Dependence of the density of Zr6TiGeO16 (C2) on biaxial strain in the (001) plane

At which biaxial strain in the (001) plane does Zr6TiGeO16 (C2) attain a density of 5.87 g/cm³, within 0.01 g/cm³? The question was addressed by a series of r2SCAN calculations in VASP. Of all conceivable settings, runs are possible only at -3.6, -2.4, -1.2 and 0 %.

At 0 %, the first calculation yielded 5.78 g/cm³. It is known that stretching a crystal usually lowers its density. Because the current value is too low, -2.4 % was chosen next, and it yielded 5.86 g/cm³. The target is thus reached at -2.4 %, with 5.86 g/cm³, after two runs.